We seek the strain along [001] under uniaxial stress at which the minimum direct gap of InP (zinc blende) comes to 0.53 eV, within 0.01 eV. Each run is a calculation with PBEsol in Quantum ESPRESSO 7.5. The available runs are limited to 0, +0.8, +1.6 and +2.4 %.

The search starts at +1.6 %, where the value is 0.50 eV. The first result is too low. A second run at +2.4 % is needed to see the trend, and it gives 0.46 eV. By a linear estimate, the target lies at about +1.00 %. The closest setting we can use is +0.8 %, which gives 0.53 eV. This lies within the tolerance. The search ends here.